Selection among crystals with the wurtzite structure by elastic constant C44

A crystal with an elastic constant C44 of 40.80 GPa within 5.00 GPa is sought among 11 crystals with the wurtzite structure. The calculations, performed one candidate at a time, employ PET-OMat-S in UPET.

Previously calculated values of the mean nearest-neighbour distance are available for all candidates and are reported in the table that follows.

```
candidate  mean nearest-neighbour distance (Å)
GaP                                      2.383
AlAs                                     2.480
GaAs                                     2.489
InP                                      2.578
CuO                                      1.949
MgO                                      1.993
ZnS                                      2.359
BP                                       1.965
BN                                       1.566
MnSe                                     2.570
CdS                                      2.570
```

The choice of the next candidate is informed by earlier results for crystals with the wurtzite structure, in which the elastic constant C44 tends to be lower where the mean nearest-neighbour distance is larger.

The first candidate is MnSe, with a calculated elastic constant C44 of 15.38 GPa. This result is too low, so a crystal with a smaller mean nearest-neighbour distance is chosen next: GaAs, with a mean nearest-neighbour distance of 2.489 Å. It gives 31.94 GPa. A linear estimate places the target at a mean nearest-neighbour distance of about 2.446 Å. Among the candidates still available, AlAs (2.480 Å) lies nearest and returns 34.45 GPa. With the result too low, GaP is selected for its smaller mean nearest-neighbour distance (2.383 Å). Its calculated value is 39.50 GPa. Its result meets the target of 40.80 GPa, so this is the crystal that was looked for.